At which pressure does ZnGeO3 (R-3) have a minimum direct gap of 2.614 eV, within 0.010 eV? To find out, we run PBEsol calculations in GPAW 26.7.0 at several settings. Here the available settings are 0, 1.5, 3 and 4.5 GPa, and results exist for no others.

The first run, at 0 GPa, gives 2.531 eV. We started at one end of the available settings, and the value there is too low. Only the settings on the opposite side can help, so the next run uses 3 GPa and yields 2.651 eV. A straight line through the last two runs reaches the target at about 2.1 GPa. The nearest available setting is 1.5 GPa, which gives 2.592 eV. No available setting meets the tolerance. The settings 1.5 GPa and 3 GPa are neighbours and their results bracket 2.614 eV, but both miss it by too much. The best we can offer is 1.5 GPa, which gives 2.592 eV, while linear interpolation between the two places the target at roughly 2.1 GPa.